In this example we want to find the biaxial strain in the (11-20) plane at which the density of NbCu3Se3S (R3m) comes to 5.14 g/cm³, within 0.01 g/cm³. We answer this with calculations using PET-MAD-S 1.6 in UPET. Only -1, 0, +1 and +2 % are available as settings for the runs, and any answer must be chosen from among them.

To get started, we calculate at 0 % and obtain 5.16 g/cm³. Since the result so far is too high and since stretching a crystal usually lowers its density, the sensible next step is +2 %. Running it gives 5.02 g/cm³. One of the runs at 0 % and +2 % is above the target and the other below, so we choose +1 % in between. The result is 5.09 g/cm³. Here the search ends without a match. The settings 0 % and +1 % sit next to each other, and the target 5.14 g/cm³ falls between their results, but both miss it by more than the tolerance allows. The nearest is 0 %, which gives 5.16 g/cm³, and drawing a straight line between the two results suggests the target would be met at about +0.3 %.

The table below lists every run described above, in the order in which we carried them out.

| strain (%) | density (g/cm³) |
|---|---|
| 0 | 5.16 |
| 2 | 5.02 |
| 1 | 5.09 |